## Picking one of the crystals of space group P2/m by its band gap

The question was which of 11 crystals of space group P2/m had a band gap of 3.06 eV, within 0.04 eV. I calculated the band gap for one candidate at a time with B3LYP in VASP 6.6.1. The geometries came from an earlier relaxation with PBEsol. For every candidate the mean atomic mass was already available, as listed below.

\begin{tabular}{lr}
\hline
candidate & mean atomic mass (u) \\
\hline
Cu7AuO4 & 59 \\
Cu7AgO4 & 51 \\
Sc2AlInN4 & 36 \\
MgScSe2I & 71 \\
MgAlSe2I & 67 \\
YSc2InN4 & 44 \\
MgGaSe2I & 76 \\
MgInSe2I & 85 \\
LuSc2InN4 & 54 \\
NaCu7O4 & 44 \\
LiCu7O4 & 43 \\
\hline
\end{tabular}

Earlier results for crystals of space group P2/m showed that those with a higher mean atomic mass mostly had a smaller band gap, so I used that to guide the choice. I started with LiCu7O4, which gave 2.74 eV. Too low, so I moved to a lower mean atomic mass and tried Sc2AlInN4, whose mean atomic mass is 36 u. The result was 3.04 eV. That matched the target of 3.06 eV within the tolerance, which made this crystal the answer.